Calculations with PBEsol in the unnamed plane-wave code are used to find, among 9 crystals of space group Fm-3m, a crystal with an electron mean free path at 300 K of 12.21 nm, within 0.30 nm. The candidates are treated one at a time. Earlier calculations provide the Drude plasma energy for every candidate. These values are collected below.

| candidate | Drude plasma energy (eV) |
|---|---|
| TaNb3 | 9.125 |
| Nb3Ru | 5.937 |
| SrMg3 | 4.400 |
| V3W | 8.030 |
| YMg3 | 4.586 |
| TaMo3 | 7.385 |
| Nb3W | 8.734 |
| Ta3W | 8.559 |
| TiZn3 | 3.754 |

In selecting candidates, use is made of the observation, based on earlier results for crystals of space group Fm-3m, that a higher Drude plasma energy is mostly associated with a shorter electron mean free path at 300 K.

For Nb3W, the first crystal considered, the electron mean free path at 300 K comes out as 5.85 nm.

This value is too low, so a crystal with a lower Drude plasma energy is considered next: Nb3Ru, whose Drude plasma energy is 5.937 eV. It gives 12.40 nm.

This crystal is therefore the one that was sought, and the search ends after two runs.